## Locating a wanted formation energy among crystals of space group P6mm

The task in this entry is to find, among 11 crystals of space group P6mm, one whose formation energy is -0.294 eV/atom within 0.010 eV/atom. Each candidate is calculated separately with PBE in VASP 6.6.1.

Each candidate's mean atomic mass is given below. These values are known before the search starts.

```json
[
  {"candidate": "Y2Mn12GaGe11", "mean atomic mass (u)": 65.6},
  {"candidate": "ErMn3Fe3Sn6", "mean atomic mass (u)": 93.2},
  {"candidate": "NdMn6Si5Ge", "mean atomic mass (u)": 52.8},
  {"candidate": "Ho2Mn12GaGe11", "mean atomic mass (u)": 71.5},
  {"candidate": "KW3O9", "mean atomic mass (u)": 56.5},
  {"candidate": "TmMn6GaGe5", "mean atomic mass (u)": 71.6},
  {"candidate": "PrGaCo6Si5", "mean atomic mass (u)": 54.2},
  {"candidate": "Sr2Zn5Ag5", "mean atomic mass (u)": 86.8},
  {"candidate": "YGaFe6Ge5", "mean atomic mass (u)": 65.9},
  {"candidate": "LuMn6GaGe5", "mean atomic mass (u)": 72.1},
  {"candidate": "ScMn3Fe3Sn6", "mean atomic mass (u)": 83.8}
]
```

I choose candidates with the help of earlier results for crystals of space group P6mm: in these, the mean atomic mass and the formation energy mostly rise together, so a higher mean atomic mass points to a higher formation energy.

Beginning with PrGaCo6Si5, I get -0.425 eV/atom. That is too low, so I turn to a crystal with a higher mean atomic mass: Y2Mn12GaGe11, whose mean atomic mass is 65.6 u. It gives -0.296 eV/atom. This is the crystal I was looking for.